Target: a density of 6.26 g/cm³ for WO3 (P6/mmm), within 0.10 g/cm³. The setting varied is share of W replaced by Mo, and the density is calculated with PBE using SIESTA 5.4.2. Runs are available only at 0, 33.3, 66.7 and 100 %.

At 33.3 %, the starting point, the result is 5.50 g/cm³. The result falls short of the target, and a single run cannot tell which way to move. At 0 %, the second run gives 6.29 g/cm³. Since this is within tolerance, the search ends after two runs.